The question here is which of 13 films that contain aluminium reaches an electron affinity of 3.061 eV, within 0.100 eV. Candidates are calculated one after the other with PBE0@PBE, using GPAW 26.7.0. The geometries were not relaxed with the method used for the values here, but with PBE.

For each candidate, the band gap is already known from previous calculations. These values are listed below.

| candidate | crystal structure | film | band gap (eV) |
|---|---|---|---|
| AlGaO3(100) | C2/m | 17.7 Å | 5.5 |
| AlGa5N6(10-10) | P31m | 9.6 Å | 3.9 |
| AlGaB2N4(11-20) | P3m1 | 7.2 Å | 4.1 |
| Al2InSb3(11-20) | P3m1 | 9.0 Å | 2.0 |
| Al2GaP3(010) | Imm2 | 5.8 Å | 1.9 |
| AlNO4(100) | I-4 | 6.9 Å | 5.1 |
| TaAlO4(110) | C2/m | 10.9 Å | 6.4 |
| Al2SbP(11-20) | R3m | 12.4 Å | 1.8 |
| AlGa2InP4(010) | Cm | 5.9 Å | 1.9 |
| AlBN2(11-20) | P3m1 | 7.2 Å | 4.4 |
| YAlO3(11-20) | R-3c | 5.3 Å | 6.3 |
| Ga3AlAs4(11-20) | P3m1 | 4.1 Å | 3.2 |
| Al2O3(100) | C2/m | 11.6 Å | 6.8 |

Among films that contain aluminium, earlier results suggest that the electron affinity mostly falls as the band gap rises. The search uses this to choose the next candidate. The search begins with AlBN2(11-20), which gives 1.830 eV. That is below the target. The next candidate therefore has a smaller band gap: Al2InSb3(11-20), at 2.0 eV, which gives 3.434 eV. That is above the target. The next candidate therefore has a larger band gap: Ga3AlAs4(11-20), at 3.2 eV, which gives 3.096 eV. The search stops here, since this crystal is the one that was looked for.